A band gap to order: picking from crystals that contain sulfur

The goal is a crystal with a band gap of 3.3 eV, within 0.1 eV, from a pool of 14 crystals that contain sulfur. Calculations with PBE0@PBE, run in GPAW, check the candidates one by one. The atomic positions and cell shapes were taken from PBE relaxations done beforehand.

The following table lists the known mean atomic mass of each candidate.

```
candidate,structure,mean atomic mass (u)
Mg4Te2SeS,Pm,57.93
SrCaTeS,R3m,71.84
K4SnS4,P-43m,44.82
Cd2HgS3,P6_3mc,86.93
K2Al2SO3,R-3m,26.53
Ba5Sr3Zn4S12,Pm,66.49
CdSbS2Cl,Pnma,66.75
ZnCd2SeS2,P3m1,72.22
KBiS2,R-3m,78.05
HgSbS2Cl,Pnma,84.38
CdSO4,Pmn2_1,34.74
Cd2PbSe2S,Imm2,103.67
Zn5CdS6,P3m1,52.64
K2S3,Cmc2_1,34.88
```

Among crystals that contain sulfur, a higher mean atomic mass has mostly gone with a smaller band gap in earlier results, and the search uses this to pick candidates.

First up is K2Al2SO3, which gives 4.8 eV. The result lies above the target. We move to a crystal with a higher mean atomic mass, Mg4Te2SeS (57.93 u), and get 3.0 eV. A straight-line estimate from the last two runs calls for a mean atomic mass of around 52.70 u. Next comes Zn5CdS6, the nearest remaining candidate at 52.64 u, which gives 3.3 eV. This is the crystal the search was looking for, found after three runs.